Screening crystals of four elements by effective electron mass

Here the question is which of 13 crystals of four elements reaches an effective electron mass of 0.557 mₑ, within 0.030 mₑ. We answer it by calculating one candidate after another with PBE in SIESTA. For each candidate, earlier calculations already provide the minimum direct gap. The following table summarises these values.

```
candidate             minimum direct gap (eV)
K2Na3Ag3Se4 (Cm)                        1.021
ZnSi2SnO7 (C2)                          2.781
CaZrAl2O6 (I-42m)                       2.714
Y3Sc3InN7 (R3m)                         1.002
Cs2Ba2Br3Cl3 (P-4m2)                    4.183
LiSiBO4 (I-4)                           6.925
ZrSi2GeO8 (I-4m2)                       0.940
LuYSc2O6 (P4/mmm)                       2.541
Al3Ga2In2As7 (I-4m2)                    0.504
La4SeSO4 (P2/m)                         2.916
Y2Sc2InN5 (C2/m)                        1.292
Hf2SiGeO8 (Cmmm)                        1.288
AlGa2As3N6 (Cm)                         1.191
```

Earlier results indicate that, within crystals of four elements, the effective electron mass is mostly larger where the minimum direct gap is larger. This trend guides the selection. The search starts with CaZrAl2O6, whose effective electron mass comes out at 1.197 mₑ. That is too high, so the next candidate has a smaller minimum direct gap: Al3Ga2In2As7, at 0.504 eV. It gives 0.039 mₑ. The linear estimate from the two latest results points to a minimum direct gap near 1.493 eV. The closest remaining candidate is Y2Sc2InN5, at 1.292 eV, which yields 0.354 mₑ. Too low, so we pick a crystal with a larger minimum direct gap. The choice is LuYSc2O6, at 2.541 eV, which gives 0.540 mₑ. This meets the target of 0.557 mₑ, so this crystal is the one sought.